Finding the biaxial strain in the (010) plane that gives In4Ag5Sn (Cm) a chosen density

Using VASP 6.6.1 with r2SCAN, we search for the biaxial strain in the (010) plane giving In4Ag5Sn (Cm) a density of 8.44 g/cm³, within 0.02 g/cm³. We can run at -2, -1, 0, +1 and +2 % only.

We start at +2 % and obtain 8.40 g/cm³. It is known that stretching a crystal usually lowers its density. As the current value is too low, the search moves to 0 % and obtains 8.59 g/cm³. The target lies between the results at 0 % and +2 %, so the next run is at +1 %. It gives 8.51 g/cm³. Closest to 8.44 g/cm³ is +2 %, with 8.40 g/cm³, but it still lies outside the tolerance, as does its neighbour in the pair +1 % and +2 %. The target lies between their results. Drawing a straight line between them, it would be met at about +1.6 %.